On the strain along [0001] under uniaxial stress at which CdHgS2 (P3m1) attains a set density

The search concerns CdHgS2 (P3m1): which strain along [0001] under uniaxial stress gives a density of 6.30 g/cm³, within 0.01 g/cm³? It is carried out with Stillinger-Weber in LAMMPS 22 Jul 2025. Runs are restricted to the settings -2, -1, 0, +1 and +2 %.

A first run at 0 % gives 6.27 g/cm³. The value so far is too low. Since stretching a crystal usually lowers its density, -2 % was run next. It gave 6.33 g/cm³. A straight line through the two latest results meets the target at about -1.0 %. The setting -1 % is taken as nearest and gives 6.30 g/cm³. The target is reached within the tolerance, and the search is stopped.